**Matching a wanted minimum direct gap among crystals that contain lithium**

This section looks for one among 15 crystals that contain lithium with a minimum direct gap of 2.920 eV, within 0.200 eV. Candidates are calculated one at a time with WC in Elk 10.4.9. The geometry of each crystal was relaxed beforehand, using PBEsol. The following table gives the mean atomic mass of every candidate. This property is known in advance.

```
candidate      structure  mean atomic mass (u)
Li2CuSb            F-43m                  49.8
LiI            rock salt                  66.9
Li3N              P6/mmm                   8.7
LiRhO2              R-3m                  35.5
BaLiBi             P-6m2                 117.8
LiH            rock salt                   4.0
CsLiSnN2           P-4m2                  57.3
LiZnN       half-Heusler                  28.8
LiMgBi      half-Heusler                  80.1
LiAlO2              R-3m                  16.5
LiCoO2              R-3m                  24.5
BaCaLi2Sb2         P-3m1                  72.5
LiCoO2            P6_3mc                  24.5
LiF            rock salt                  13.0
LiMgN       half-Heusler                  15.1
```

Earlier results for crystals that contain lithium show that those with a higher mean atomic mass mostly have a smaller minimum direct gap. This guides the choice. First, LiMgBi is calculated. The result is 0.502 eV. The result is too low. The next candidate is Li2CuSb, with a lower mean atomic mass of 49.8 u. It gives 0.977 eV. The value is too low. So the search moves to a lower mean atomic mass. The next candidate is LiCoO2 (R-3m) (24.5 u), which gives 1.085 eV. Since this is too low, LiH is chosen next. Its mean atomic mass, 4.0 u, is lower. It gives 2.811 eV. This crystal is the one sought. The search took four runs.